Finding the biaxial strain in the (001) plane that gives NaH (rock salt) the wanted band gap

For NaH (rock salt), I'm looking for the biaxial strain in the (001) plane that gives a band gap of 4.774 eV ± 0.004 eV, using HSE06 in VASP. All structures come from an earlier relaxation with PBE. Calculations were possible at -1, 0, +1 and +2 %, and at no other settings.

First run at 0 %: 4.812 eV.

That's too high, and one run doesn't show which way to go, so the next is at +2 %. It gives 4.737 eV.

The last two runs, joined by a straight line, hit the target at roughly +1.0 %. +1 % is the nearest setting I can use, and it gives 4.775 eV.

This one is inside the tolerance, and the search ends with three runs.

The table below lists every run so far, oldest first.

| strain (%) | band gap (eV) |
|---|---|
| 0 | 4.812 |
| 2 | 4.737 |
| 1 | 4.775 |